The goal was to find, among 11 crystals that contain gallium, a crystal with a band gap of 0.40 eV, give or take 0.07 eV. Candidates were calculated one by one with LDA in SIESTA. The structures used here had first been relaxed with PBE. Each candidate's mean atomic mass was already available and is listed below.

```
candidate           mean atomic mass (u)
YAlGaN3 (P3m1)                      37.9
Ga2HgS4 (P-42m)                     66.9
GaInN2 (Pmn2_1)                     53.1
Zn3Ga (Immm)                        66.5
AlGaAu2S4 (I-4)                     77.4
Al2Ga3SbAs4 (R3m)                   68.5
AlGaIn2N4 (Pm)                      47.8
ZnGa2O4 (spinel)                    38.4
GaInO3 (R3c)                        46.5
Ga3O4 (Fd-3m)                       39.0
GaInCo2Cu2 (P-6m2)                  71.6
```

This rule held for crystals that contain gallium in earlier results: those with a higher mean atomic mass mostly had a smaller band gap. It shaped the order of the search.

The calculation for Ga2HgS4, the first candidate, gave 1.12 eV. Since the value was above the target, AlGaAu2S4 was tried next, with a higher mean atomic mass of 77.4 u. The result was 0.37 eV. This was the crystal in question, since its value lay within the tolerance of the target.